Goal for TaBiSe2S2 (P3m1): find the pressure that gives a lattice parameter c of 12.19 Å, to within 0.03 Å. Runs are done in the unnamed plane-wave code at the PBE+D3(BJ) level. Calculations are limited to 0, 1.5, 3 and 4.5 GPa.

Run 1, at 3 GPa, yields 12.25 Å. Current value too high. As pressure usually shortens the lattice parameters, 4.5 GPa is the setting to try now. It gives 12.10 Å. Neighbouring settings 3 GPa and 4.5 GPa bracket 12.19 Å, and neither result is within the tolerance. So no setting is found. 3 GPa comes closest with 12.25 Å. Interpolating linearly gives about 3.6 GPa for the target.